This section records a search among 13 films with (11-20) faces that contain sulfur for one with a minimum direct gap of 2.7 eV, within 0.1 eV. Each candidate was calculated in turn with r2SCAN in the unnamed code. The following table shows, for every candidate, the mean nearest-neighbour distance known from earlier calculations.

| candidate | crystal structure | film | mean nearest-neighbour distance (Å) |
|---|---|---|---|
| ZnBe3Te2S2(11-20) | R3m | 9.6 Å | 2.22 |
| Zn4SeS3(11-20) | P3m1 | 3.8 Å | 2.26 |
| Zn2Cd2SeS3(11-20) | R3m | 10.0 Å | 2.39 |
| Hg3TeS2(11-20) | P3m1 | 8.8 Å | 2.54 |
| Cd5SeS4(11-20) | R3m | 8.5 Å | 2.50 |
| In2S3(11-20) | R-3c | 13.1 Å | 2.53 |
| ScInS2(11-20) | P6_3/mmc | 9.2 Å | 2.61 |
| Sr4Ca6S5F10(11-20) | – | 10 Å, Sr at the surface | 2.43 |
| KBiS2(11-20) | R-3m | 6.1 Å | 2.86 |
| GaInS3(11-20) | R3c | 6.4 Å | 2.32 |
| Zn7Al7As2P5S7(11-20) | – | 13 Å, As at the surface | 2.30 |
| CdHgTeS(11-20) | R3m | 8.7 Å | 2.56 |
| ScTlS2(11-20) | P6_3/mmc | 5.6 Å | 2.60 |

I relied on a trend seen in earlier results for films with (11-20) faces that contain sulfur: where the mean nearest-neighbour distance is larger, the minimum direct gap mostly falls.

The first candidate is In2S3(11-20), and its minimum direct gap comes out as 0.8 eV. Too low, so I looked for a smaller mean nearest-neighbour distance and took ZnBe3Te2S2(11-20) (2.22 Å). The result is 2.7 eV. This is the crystal sought, with a value that matches 2.7 eV within the tolerance.